Calculations with r2SCAN+D3(BJ), performed in the unnamed code, are used to find the shear strain between [001] and [110] that brings the band gap of Li2O (antifluorite) to 5.72 eV within 0.01 eV. The settings accessible to the calculations are restricted to 0, +2.25, +4.5 and +6.75 %.

The first calculation, at 0 %, gives 5.83 eV. A value that was too high was obtained at the extreme setting used first, so that only one side of the range was left to be searched. The calculation with +4.5 % gave 5.76 eV. Assuming a linear dependence between the last two points, the target would be reached at about +7.1 %. At +6.75 %, the nearest setting available, 5.72 eV is obtained. This is within the tolerance of the target, 5.72 eV, and the search was ended after three runs.